**Which share of As replaced by P brings the heat capacity at 300 K of AlAs (zinc blende) to a set value?**

At which share of As replaced by P does the heat capacity at 300 K of AlAs (zinc blende) reach 21.88 J/(K·mol of atoms), within 0.07 J/(K·mol of atoms)? You answer this with PET-OMAD-S calculations in UPET. Only the settings 0, 25, 50, 75 and 100 % are available for runs.

The first run, at 50 %, gives 21.51 J/(K·mol of atoms). Too low, and with only one point you cannot tell the direction. The next run, at 25 %, gives 21.85 J/(K·mol of atoms). This lies within the tolerance, so the search stops.